Runs with EAM in LAMMPS are used to locate the biaxial strain in the (11-20) plane at which the volume per atom of Al2CuAg (R3m) equals 15.905 Å³, within 0.030 Å³. Settings that can be run are limited to -2, -1, 0, +1 and +2 %.

Run 1, at -2 %, gives 15.388 Å³. Value too low at this point. Because stretching a crystal usually gives it more volume, the correction points toward 0 %. Run at 0 %: 15.669 Å³. A straight line through the last two runs reaches the target at about +1.7 %. Nearest available setting +2 %: 16.000 Å³. Straight-line estimate: +1.4 %. Next run at the nearest available setting, +1 %. Result 15.830 Å³. The target 15.905 Å³ falls between the results of the neighbouring settings +1 % and +2 %. Neither is within tolerance. Best available: +1 %, 15.830 Å³. By linear interpolation the target would be reached near +1.4 %.